The aim was to find the biaxial strain in its plane at which the film height of ZrHfSe2S2 (single layer) reached 2.927 Å, within 0.005 Å. Each run was a PBE calculation in GPAW 26.7.0. The calculations could be set up only at the following settings: 0, +1, +2 and +3 %.

At 0 %, the first result was 3.031 Å. The value from the first run, made at the edge of the available settings, was too high. This left settings on one side only. +1 % came next and gave 2.997 Å. A linear estimate from the last two runs put the target at about +3.1 %, so the next run was at +3 %, the closest setting available. It gave 2.929 Å. Since this lay within the tolerance, the search was complete.